### Matching a target elastic constant C12 within crystals of two elements

Among 10 crystals of two elements, I look for one whose elastic constant C12 is 33.5 GPa within 5.0 GPa. Each candidate gets its own LDA calculation in SIESTA.

The volume per atom of each candidate is known from earlier calculations and is listed below.

| candidate | volume per atom (Å³) |
|---|---|
| PtS2 (CdI2 type) | 16.33 |
| VMn (CsCl type) | 11.17 |
| Li3In (Fm-3m) | 16.84 |
| Mg3P (Cu3Au type) | 18.38 |
| MgS (rock salt) | 17.09 |
| TaN (rock salt) | 10.28 |
| SnS2 (Fd-3m) | 22.54 |
| TiZn3 (Cu3Au type) | 13.51 |
| AuPd (P4/mmm) | 15.27 |
| PdPt3 (Cu3Au type) | 14.57 |

In earlier results for crystals of two elements, the elastic constant C12 mostly went down when the volume per atom went up. This guides the search. The first candidate is TaN, with an elastic constant C12 of 151.6 GPa. Too high, so I move to a larger volume per atom and pick PtS2 (16.33 Å³). The result is 81.8 GPa. The result is above the target. Next is Mg3P, with a larger volume per atom of 18.38 Å³, which gives 47.4 GPa. Above the target. A crystal with a larger volume per atom comes next, SnS2 with 22.54 Å³, giving 30.0 GPa. The result lies within the tolerance, so this crystal is the one sought.